The question is at which number of layers the minimum direct gap of SnF4 (I4/mmm) reaches 3.8 eV, within 0.1 eV, and LDA calculations in GPAW are used to find it. The geometries used here come from an earlier relaxation with r2SCAN+D3(BJ). The choice is restricted to 1, 2, 3 and 4 layers, since those are the only settings at which runs can be made.

A first calculation at 1 layer comes out at 4.4 eV.

The first run used the setting at the very end of the range, and its result was too high, so the search continued with the settings on the only side left, beginning with 2 layers. It gave 3.9 eV.

That is within the tolerance of the target, so the search stops here.